For GaAs (zinc blende), the share of As replaced by P is sought at which the transverse speed of sound equals 2.75 km/s to within 0.05 km/s. The calculations use PBE+D3(BJ) in SIESTA. Calculations are possible at 0, 25, 50, 75 and 100 % and at no other settings.

The search begins at 25 %, with a result of 3.04 km/s. This is too high. One run does not show which direction to take, so a second run is made at 75 %. It gives 3.27 km/s. Since the last step went in the wrong direction, 0 % is tried next. The result is 2.76 km/s. This is within the tolerance, and the search ends here.